### Finding the pressure that gives Cd4Te2SeS (Pm) a chosen lattice parameter c

The pressure is adjusted until the lattice parameter c of Cd4Te2SeS (Pm) lies within 0.006 Å of 7.643 Å. Each run uses PET-MAD-S 1.6 as implemented in UPET. Runs could be carried out at 0, 0.5, 1 and 2 GPa and at no other setting.

At 0 GPa, the result is 7.683 Å. The value obtained so far was too high. It is known that pressure usually shortens the lattice parameters. The next run therefore used 1 GPa, on the side this points to. It gave 7.627 Å. A linear estimate from the last two results points to about 0.71 GPa. The run at 0.5 GPa, the closest available setting, gives 7.655 Å. No available setting gives a result within the tolerance. The target of 7.643 Å is bracketed by the neighbouring settings 0.5 GPa and 1 GPa. Of these, 0.5 GPa comes closest, with 7.655 Å. A straight line through the two results meets the target at roughly 0.71 GPa.